### Search over strain along [111] under uniaxial stress for a set uniaxial stress of Mg2CdAg (Heusler)

Mg2CdAg (Heusler): which strain along [111] under uniaxial stress gives a uniaxial stress of -1.15 GPa, to within 0.30 GPa? Calculations with PET-MAD-S 1.6 in UPET 0.3.1 should answer this. The available settings are -2, -1, +1 and +2 %. No runs are possible between or beyond them.

First run at -2 %: -2.83 GPa. As the value is too low and more stretching needs more tensile stress, the search moves to +1 %. This gives 1.16 GPa. Drawing a straight line through the last two points puts the target near -0.7 %. The closest setting on offer is -1 %. Result: -1.34 GPa. This is close enough to -1.15 GPa, so the search ends here, after three runs.